The question here is which of 11 copper-doped crystals has a change in volume per atom of -1.21 %, within 0.08 %. We calculate the change in volume per atom for one candidate at a time, using LDA in the unnamed code.

For each candidate, the distance to the site's neighbours from earlier calculations is listed here.

| candidate | crystal structure | defect | mean distance to neighbours (Å) |
|---|---|---|---|
| CoO | R-3m | Cu-doped, cell of 28 atoms | 2.106 |
| Zn3BeCd4Te8 | Pm | Cu-doped, cell of 32 atoms | 2.529 |
| CoPdIr2Si8 | Cmmm | Cu-doped, cell of 24 atoms | 2.416 |
| ZrNi5 | F-43m | Cu-doped, cell of 24 atoms | 2.750 |
| TiCoNiSi6 | I4mm | Cu-doped, cell of 36 atoms | 2.356 |
| LaPd2As2 | I4/mmm | Cu-doped, cell of 25 atoms | 2.433 |
| MnZnS2 | P4/mmm | Cu-doped, cell of 32 atoms | 2.479 |
| AlNi | CsCl type | Cu-doped, cell of 32 atoms | 2.474 |
| FeNiPt2 | P4/mmm | Cu-doped, cell of 32 atoms | 2.645 |
| Co3Ni2Si10 | C2/m | Cu-doped, cell of 30 atoms | 2.354 |
| LiAg7 | Fm-3m | Cu-doped, cell of 32 atoms | 2.765 |

In copper-doped crystals, as earlier results show, the change in volume per atom mostly decreases as the distance to the site's neighbours becomes larger. This served as our guide in the search.

For Cu-doped AlNi, the first candidate, the calculated change in volume per atom is -0.62 %.

Too high, so we move to a larger distance to the site's neighbours. The candidate Cu-doped Zn3BeCd4Te8 has 2.529 Å and gives -1.22 %.

This is the crystal we were looking for, so the search ends here.